Here we search for the biaxial strain in the (0001) plane at which the mean nearest-neighbour distance of AlGaAsN (P3m1) equals 2.065 Å to within 0.001 Å, using PBEsol in the unnamed plane-wave code. We can only run the calculation at -1, 0, +1 and +2 %.

We start at 0 %, which gives 2.059 Å.

So far the result is too low. We know that stretching a crystal usually moves its atoms apart, and that points the search toward +1 %. The run with +1 % gave 2.065 Å.

This meets the target of 2.065 Å within the tolerance, so no further runs are needed.